Determination of the strain along [0001] under uniaxial stress that yields a prescribed maximum zone-centre phonon frequency without LO shift in NbN (NiAs type)

At which strain along [0001] under uniaxial stress does the maximum zone-centre phonon frequency without LO shift of NbN (NiAs type) come to 614.0 cm⁻¹, within 2.0 cm⁻¹? This is determined below with PBE in CP2K. The settings considered here are restricted to 0, +1, +2 and +3 %.

An initial run is made at 0 % and results in 636.2 cm⁻¹.

Since the result at the outermost setting already exceeded the target, only settings on one side were left. The calculation was then repeated with +2 %, which gave 614.8 cm⁻¹. With this value, the target of 614.0 cm⁻¹ is met within the tolerance, so the search was ended after two runs.